## Selection by band gap within crystals that contain sodium

A search was undertaken among 10 crystals that contain sodium for a band gap of 3.03 eV, within 0.20 eV. Candidates are treated individually, with LDA in Quantum ESPRESSO. All calculations start from structures that had previously been relaxed with PBEsol.

The known values of mean atomic mass for the candidates are collected in the table below.

```
candidate	mean atomic mass (u)
Na2MgSe2 (P-4m2)	46
Na2SrV4O12 (P4/nbm)	28
NaLiTa2O6 (R3)	49
NaLiSi4N6 (Cm)	19
Cs2NaFeF6 (Fm-3m)	46
NaAuCl2 (Amm2)	73
NaIn2AgS4 (C2/m)	61
NaLiMn2Cl6 (R3)	35
NaIn3Sb2Te2 (P-4m2)	108
NaLaZrHfO6 (Cm)	53
```

Earlier results for crystals that contain sodium show that those with a higher mean atomic mass mostly have a smaller band gap, and this guides the choice of candidates.

The first candidate is NaLiMn2Cl6, whose band gap comes out as 1.71 eV.

Since the value falls short of the target, the next candidate was chosen with a lower mean atomic mass. This is NaLiSi4N6, at 19 u, and the result was 4.55 eV.

A straight line through the last two results places the target at a mean atomic mass of about 28 u. Of the remaining candidates, Na2SrV4O12 comes nearest, at 28 u, and it gave 2.93 eV.

The result matches the target of 3.03 eV, so this is the crystal that was looked for.